For Li2BiSbO6 (R3), the biaxial strain in the (0001) plane is sought at which the strain normal to the plane equals 0.5 % to within 0.1 %. Each run uses PET-OMAD-S in UPET 0.3.1. Calculations are available only at -1.6, -0.8, +0.8 and +1.6 %.

The search begins at +0.8 %, with a result of −0.3 %. Given that a crystal that is stretched in a plane usually gets thinner across it and that the present value is too low, the next run uses −0.8 %. Its result is 0.6 %. With this result inside the tolerance, the search is complete after two runs. By interpolation, the setting for exactly 0.5 % is about −0.622 %.